Which of these 10 crystals that contain oxygen reaches a volume per atom of 14.329 Å³, within 0.300 Å³? Candidates are calculated singly with MACE-MPA-0 in MACE 0.3.16. The mean atomic mass of each candidate is already known:

<table>
<tr><th>candidate</th><th>structure</th><th>mean atomic mass (u)</th></tr>
<tr><td>TaCuO3</td><td>R-3c</td><td>58</td></tr>
<tr><td>Zr2N2O</td><td>I4/mmm</td><td>45</td></tr>
<tr><td>ZrGe3O8</td><td>C2/m</td><td>36</td></tr>
<tr><td>Si3GeO8</td><td>P-4</td><td>24</td></tr>
<tr><td>Na2In2SeO3</td><td>Imm2</td><td>50</td></tr>
<tr><td>HfGe3O8</td><td>C2/m</td><td>44</td></tr>
<tr><td>Bi2SeO2</td><td>I4/mmm</td><td>106</td></tr>
<tr><td>K2NbSbO6</td><td>Fm-3m</td><td>39</td></tr>
<tr><td>Na2HgGeO4</td><td>Pmm2</td><td>48</td></tr>
<tr><td>Bi4SbBrO4</td><td>C2/m</td><td>110</td></tr>
</table>

Use the trend found earlier for crystals that contain oxygen: a higher mean atomic mass mostly means a larger volume per atom. Candidate 1 is HfGe3O8, which gives 10.398 Å³. Since the value is too low, TaCuO3 follows, its mean atomic mass being higher at 58 u. It yields 11.382 Å³. Linear estimate from the last two results: a mean atomic mass of about 100 u. The closest remaining candidate is Bi2SeO2, at 106 u. It gives 19.065 Å³. After three runs, the search for 14.329 Å³ stops without a match. The results and the search rule require a mean atomic mass between 58 u and 106 u, and none of the remaining candidates lies in that interval. The nearest value found was 11.382 Å³, for TaCuO3.